**Determination of the pressure at which Ti3VN4 (Pm-3m) attains a specified maximum atomic spin moment**

At which pressure does the maximum atomic spin moment of Ti3VN4 (Pm-3m) come to 0.98 μB, to within 0.01 μB? This is answered here by revTPSS calculations using VASP. Structural relaxation was carried out in advance with r2SCAN. The available settings are restricted to 0, 2.5, 5 and 10 GPa.

Starting at 0 GPa, the calculation yields 1.06 μB. At the outermost setting used in the first run, the value came out too high, which leaves only the settings on one side. Of these, 5 GPa is taken next and gives 0.98 μB. Agreement with the target within the tolerance is reached, and the search is closed, two runs having been made.